**Finding the biaxial strain in the (001) plane that gives CuS (P4_2/mmc) the wanted density**

Using PBEsol in Quantum ESPRESSO, we looked for the biaxial strain in the (001) plane at which the density of CuS (P4_2/mmc) comes to 4.51 g/cm³, allowing a deviation of 0.01 g/cm³. Calculations are available only at 0, +1, +2 and +3 %, so the answer is limited to these settings.

We started at 0 %, which gives 4.57 g/cm³.
The value so far is too high, and since stretching a crystal usually lowers its density, the next run moved to +1 %, which gave 4.51 g/cm³.
The result falls within the tolerance, so no further runs are needed. In total the search took two runs.